Picking one of the crystals that contain magnesium by its band gap

Which of 9 crystals that contain magnesium has a band gap of 1.3 eV, within 0.2 eV? The band gap is calculated with r2SCAN in the unnamed code, one candidate at a time. The volume per atom of each candidate is known from earlier calculations:

```
candidate,structure,volume per atom (Å³)
MgF2,rutile,10.846
Mg3CdGe2,Pn-3m,21.847
MgS,NiAs type,17.688
CaMgC2O6,R-3,10.644
MgCdO2,P4/nmm,11.422
SrMg2BiSb,P3m1,31.219
MgAlGaO4,Cm,9.789
MgGa2O4,R3m,10.240
MgZnSe2,R3m,24.459
```

In previous results for crystals that contain magnesium, the band gap is mostly smaller when the volume per atom is larger. That trend guides which candidate to try.

The first candidate is Mg3CdGe2, with a band gap of 0.0 eV.

The result is too low. We move to a crystal with a smaller volume per atom, MgCdO2 (11.422 Å³), which gives 1.3 eV.

Since this lies within the tolerance, the search ends with this crystal.